For Al3As2P (Cm), a density of 3.49 g/cm³ is wanted, within 0.03 g/cm³. The share of As replaced by Sb that gives it is found from PET-OMAD-S calculations in UPET. Available settings: 0, 25, 50, 75 and 100 %. No other settings can be run.

First, 50 % is tried. It gives 3.58 g/cm³.
The value is too high. Which way to go cannot be told from one run. A second run at 75 % gives 3.71 g/cm³.
From a linear estimate, the target is expected near 33 %. So 25 % is used, as the closest setting. The result is 3.44 g/cm³.
The target of 3.49 g/cm³ is bracketed by 25 % and 50 %. These settings are neighbours, so nothing lies between them. Neither result is within the tolerance. 25 % gives the closest value, 3.44 g/cm³. The estimate from a straight line between the two is about 34 %.

A summary of every run is given in the following table, in the order of calculation.

```
share replaced (%),density (g/cm³)
50,3.58
75,3.71
25,3.44
```